Selecting a crystal by elastic constant C44 from among crystals that contain carbon

Target: an elastic constant C44 of 13.00 GPa, within 3.00 GPa, among 9 crystals that contain carbon. Candidates are calculated sequentially with PBE in the unnamed plane-wave code.

The formation energy of each candidate is known from earlier calculations and is listed below.

```
candidate  structure  formation energy (eV/atom)
TiNbAlC       P6_3mc                     −0.6911
GaCd3C         Pm-3m                      0.7273
LaB5C           P4mm                     −0.3348
TiSi2C3        I-4m2                     −0.1289
GeSn4C3        P-43m                      0.7896
Si4SnC5          R3m                      0.0527
Zr6CN3            R3                     −1.2382
Ni3HgC         Pm-3m                      0.0863
Ni6Sn2C        P-62m                      0.0509
```

The choice of candidate is guided by earlier results for crystals that contain carbon: in these, the formation energy and elastic constant C44 mostly move in opposite directions, so a higher formation energy points to a lower elastic constant C44.

For the first candidate, Ni3HgC, the result is 45.92 GPa. As the value exceeds the target, a crystal with a higher formation energy is chosen next. This is GaCd3C, at 0.7273 eV/atom, and the result is 12.44 GPa. As this falls within the tolerance, the search ends with this crystal after two runs.